This entry records a search for the pressure at which CrReO6 (P4/mmm) attains a volume per atom of 12.02 Å³ to within 0.05 Å³, using PET-MAD-S 1.6 in UPET. Calculations for this entry are available only at 0, 2.5, 5 and 10 GPa.

A first calculation at 0 GPa returns 12.42 Å³. So far the result is too high. It is known that pressure lowers the volume per atom, so 2.5 GPa is the natural next step, and it gives 12.28 Å³. A straight line through the last two runs reaches the target at about 7.1 GPa. The nearest available setting is 5 GPa, which gives 12.15 Å³. That moved toward the target without reaching it. Going further, to 10 GPa, gives 11.91 Å³. Between the neighbouring settings 5 GPa and 10 GPa the result passes the target of 12.02 Å³, but neither of them lands within the tolerance. The best available is 10 GPa, which gives 11.91 Å³, and a straight line drawn between the two results meets the target at about 7.7 GPa.

For reference, every run mentioned so far appears below, in the sequence in which it was performed.

| pressure (GPa) | volume per atom (Å³) |
|---|---|
| 0 | 12.42 |
| 2.5 | 12.28 |
| 5 | 12.15 |
| 10 | 11.91 |